Target: a mean nearest-neighbour distance of 2.427 Å (tolerance 0.001 Å) for Al2GaAs2P (P3m1), adjusted through the biaxial strain in the (0001) plane. Method: WC, GPAW 26.7.0. Calculations are available only at -1, 0, +1 and +2 %.

Starting at 0 %, the calculation gives 2.417 Å.

It is known that stretching a crystal usually moves its atoms apart. As the value so far is too low, the next run used +1 % and yielded 2.427 Å. This meets the target within the tolerance, so the search terminates.